Finding the biaxial strain in the (0001) plane that gives Mg2AsCl (R3m) a target mean nearest-neighbour distance

Which biaxial strain in the (0001) plane brings the mean nearest-neighbour distance of Mg2AsCl (R3m) to 2.5608 Å, give or take 0.0030 Å? The answer comes from LAK calculations in VASP 6.6.1. Results are available for -3, -1.5, 0, +1.5 and +3 %, and nowhere in between.

The search opens with a run at 0 %, which gives 2.5334 Å.

So far the result is too low, and stretching a crystal usually moves its atoms apart. This points to +1.5 % as the next setting. It gives 2.5501 Å.

Drawing a straight line through the last two results puts the target near +2.5 %. The closest setting on offer, +3 %, gives 2.5668 Å.

Neither +1.5 % nor +3 % gives a result within the tolerance, even though these neighbouring settings enclose the target of 2.5608 Å. The better of the two is +3 %, at 2.5668 Å. A linear estimate between them puts the target at about +2.5 %.